We look for a crystal among 12 crystals that contain palladium whose mean nearest-neighbour distance is 2.6858 Å, to within 0.0100 Å. Each candidate is calculated in turn with LDA, using GPAW 26.7.0. The following table lists the candidates together with their known mean atomic mass.

```
candidate   structure  mean atomic mass (u)
CaPd5Se        P4/mmm                  93.0
LaPd5          P6/mmm                 111.8
PdSi             Pmmn                  67.3
CaPd2Si2       I4/mmm                  61.8
Pd3Sn           P-6m2                 109.5
FePd        CsCl type                  81.1
TiPdRuSi6        P3m1                  47.1
PdPt3Si3Ge         Pm                 106.1
VPd2             Immm                  87.9
PdSe2            Pa-3                  88.1
Al2PdRu        P4/mmm                  65.4
Mn4Ni3Pd        Im-3m                  62.8
```

Among crystals that contain palladium, a higher mean atomic mass has mostly gone together with a larger mean nearest-neighbour distance in earlier results. The search uses this as a guide.

1. For LaPd5, the first crystal calculated, the result is 2.7086 Å.
2. The result lies above the target. We therefore move to a lower mean atomic mass and calculate PdPt3Si3Ge (106.1 u), which yields 2.4207 Å.
3. Following a straight line through the last two results, the target should lie near a mean atomic mass of 111.3 u. The closest remaining candidate, Pd3Sn at 109.5 u, gives 2.6815 Å.

The search is complete after three runs, with this crystal as the result.